## Selecting from crystals of space group I4/mmm by Fermi velocity

This section identifies which of 11 crystals of space group I4/mmm has a Fermi velocity of 4.11 ×10⁵ m/s, within 0.20 ×10⁵ m/s. We calculated candidates one by one with optB88-vdW in SIESTA.

Earlier calculations give the mean nearest-neighbour distance of every candidate. These values are listed below.

<table>
<tr><th>candidate</th><th>mean nearest-neighbour distance (Å)</th></tr>
<tr><td>PdBi2</td><td>3.021</td></tr>
<tr><td>TaAl2Ni</td><td>2.756</td></tr>
<tr><td>TiGe2</td><td>2.767</td></tr>
<tr><td>PdPb2</td><td>3.006</td></tr>
<tr><td>Cd2Pd</td><td>2.834</td></tr>
<tr><td>ZrH2</td><td>2.086</td></tr>
<tr><td>CsO2</td><td>1.894</td></tr>
<tr><td>TaSi2</td><td>2.715</td></tr>
<tr><td>MoN</td><td>2.093</td></tr>
<tr><td>NbGa3</td><td>2.716</td></tr>
<tr><td>PdSn2</td><td>2.925</td></tr>
</table>

We guided the choice by a trend seen in earlier results for crystals of space group I4/mmm. Those with a larger mean nearest-neighbour distance mostly show a higher Fermi velocity.

1. We began with TaAl2Ni, which gives 2.54 ×10⁵ m/s.
2. To raise the result, we chose PdPb2, whose mean nearest-neighbour distance is larger (3.006 Å). This gives 7.34 ×10⁵ m/s.
3. The linear estimate for the mean nearest-neighbour distance is 2.838 Å. Among those left, Cd2Pd is closest, at 2.834 Å. Its value is 10.19 ×10⁵ m/s.
4. With Cd2Pd, the value moved away from the target. The mean nearest-neighbour distance is therefore not all that matters, and we continued the search. To lower the result, we chose TiGe2, whose mean nearest-neighbour distance is smaller (2.767 Å). This gives 4.13 ×10⁵ m/s.

The result is within the tolerance, so the search ends with this crystal after four runs.